For Ge2CO2 (single layer), the biaxial strain in its plane required to bring the film height to 4.159 Å, within 0.020 Å, was established by a series of PBEsol calculations with VASP 6.6.1. No runs are possible at settings other than -3, -1.5, 0, +1.5 and +3 %.

The search was started at +1.5 %, where 4.089 Å was found.
The first result is below the target, so a second point at 0 % was calculated to find the direction of change. A value of 4.166 Å was obtained.
Agreement within the tolerance was thereby reached after two runs, and the search was ended.